Finding the biaxial strain in its plane that gives NbS2 (single layer) a chosen film height

The question here is which biaxial strain in its plane sets the film height of NbS2 (single layer) to 3.134 Å, within 0.007 Å, and we answer it with MACE-MPA-0 calculations in MACE. The available settings are 0, +1.5, +3 and +6 %, and no others.

A first calculation at 0 % gives 3.168 Å. A first result above the target at the outermost setting leaves only one direction open. The search therefore turns to +1.5 % and finds 3.132 Å. The value falls within the tolerance, and the search concludes here.